For InI3 (P2_1/c), we look for the biaxial strain in the (001) plane giving an in-plane stress of 0.27 GPa, accepting results within 0.04 GPa. The calculations use rev-vdW-DF2 in VASP. No intermediate settings are available, as runs are limited to -3, -1.5, +1.5 and +3 %.

We start at -3 %, which gives -0.48 GPa. At this point the result is too low. It is known that more stretching needs more tensile stress, so the search moves to -1.5 %, obtaining -0.21 GPa. Drawing a straight line through the two most recent points suggests about +1.2 %. The closest setting that can be used is +1.5 %, yielding 0.17 GPa. Since the value has moved towards the target but not reached it, +3 % is tried next, with a result of 0.29 GPa. As this falls within the tolerance, the search is complete after four runs.

All runs from this workflow are summarised in the following table, in order of execution.

<table>
<tr><th>strain (%)</th><th>in-plane stress (GPa)</th></tr>
<tr><td>-3</td><td>-0.48</td></tr>
<tr><td>-1.5</td><td>-0.21</td></tr>
<tr><td>1.5</td><td>0.17</td></tr>
<tr><td>3</td><td>0.29</td></tr>
</table>